The aim is to find the pressure at which the volume per atom of Cs2HgBiF6 (Fm-3m) reaches 20.9 Å³, within 0.1 Å³. This is determined from PBEsol calculations in VASP 6.6.1. The available settings are limited to 0, 1, 2, 3 and 4 GPa.

A first run at 1 GPa yields 21.3 Å³. The next run uses 3 GPa and gives 20.5 Å³. It was chosen because the value so far is too high and pressure lowers the volume per atom.

The last two runs define a straight line that meets the target at about 2.0 GPa. Running at the nearest available setting, 2 GPa, gives 20.9 Å³. With this result the target of 20.9 Å³ is met within the tolerance, after three runs in total.